# Dependence of the density of ZrWSeS3 (P3m1) on biaxial strain in the (0001) plane

At which biaxial strain in the (0001) plane does the density of ZrWSeS3 (P3m1) reach 6.25 g/cm³, within 0.03 g/cm³? PBE+D3(BJ) calculations in VASP are used to find out. Runs are available only at -2.4, -1.2, 0, +1.2 and +2.4 %.

Run 1 at -2.4 %: 6.50 g/cm³.

The current value is too high, and stretching a crystal usually lowers its density. This points to 0 % as the next setting. It gives 6.24 g/cm³.

This is within the tolerance, and the search ends.

Linear interpolation between the runs places the exact value of 6.25 g/cm³ at about -0.09 %.